The question is simple to state: what biaxial strain in the (001) plane gives C (diamond) a volume per atom of 5.84 Å³, to within 0.02 Å³? Calculations with PBEsol in ABINIT 10.8.3 provide the answer. For this question, I am limited to 0, +1.2, +2.4 and +3.6 %.

A run at 0 % comes first, and it yields 5.61 Å³. My result is too low at this point. Since stretching a crystal usually gives it more volume, the next setting should be +1.2 %. It gives 5.72 Å³. If I draw a straight line through the last two results, it meets the target near +2.5 %. I run the closest available setting, +2.4 %, and obtain 5.84 Å³. That meets the tolerance, and the search is complete.